Among 13 crystals of space group P4/mmm that contain nitrogen, which reaches a density of 9.5 g/cm³ to within 0.2 g/cm³? Calculations with UPET 0.3.1 at the PET-OMat-S level, one crystal at a time, decide it. The known mean atomic mass of each candidate:

```
candidate,mean atomic mass (u)
ZrTaCN,74.55
InCo6BiN2,70.54
ZrHfNbCN2,67.11
Co2Pd2N,68.94
V2CN,31.98
TiVN2,31.71
Ba6SbPN2,100.47
Y2Al5GaN8,30.91
V2GaNiN,48.86
ZrVCN,42.05
Cu4BN2Cl,41.06
ZrNbCN,52.54
HfTiN2,63.59
```

Earlier results for crystals of space group P4/mmm that contain nitrogen show that those with a higher mean atomic mass mostly have a higher density, which guides the choice.

Starting with Cu4BN2Cl, the density comes out as 5.5 g/cm³. Below the target, hence ZrTaCN next, whose mean atomic mass of 74.55 u is higher. Result: 10.6 g/cm³. From a straight line through the last two points, the mean atomic mass should be near 67.33 u. We choose ZrHfNbCN2, with 67.11 u, and obtain 9.4 g/cm³. That is within tolerance. This crystal is the one looked for, and the search ends.